**Searching crystals that contain lanthanum for a target elastic constant C13**

This search asks which of 11 crystals that contain lanthanum has an elastic constant C13 of 16.44 GPa to within 3.00 GPa. Candidates are calculated one by one with SevenNet-0+D3(BJ), using SevenNet. Here are the mean nearest-neighbour distances of the candidates, from calculations done before.

| candidate | mean nearest-neighbour distance (Å) |
|---|---|
| LaTaSi2O8 (I-4m2) | 1.75 |
| La2InFeO6 (R-3) | 2.11 |
| LaYAl2O6 (P-3m1) | 1.95 |
| La2LuAlO6 (R-3) | 2.05 |
| LaBiI2O2 (P4mm) | 2.71 |
| LaZnPO (P4/nmm) | 2.43 |
| LaGa2BiO6 (R3) | 2.06 |
| La2YAlO6 (R-3) | 2.06 |
| La2TiInO6 (R-3) | 2.11 |
| LaNdO3 (P3m1) | 2.40 |
| LaLuO3 (P3m1) | 2.27 |

Among crystals that contain lanthanum, a larger mean nearest-neighbour distance has in earlier results mostly gone with a lower elastic constant C13, and we use this to pick the next candidate.

First we calculate LaYAl2O6 and obtain 145.87 GPa.

The result is above the target. Next is LaBiI2O2, with a larger mean nearest-neighbour distance of 2.71 Å, which gives 15.22 GPa.

This is the crystal we were after, which ends the search after two runs.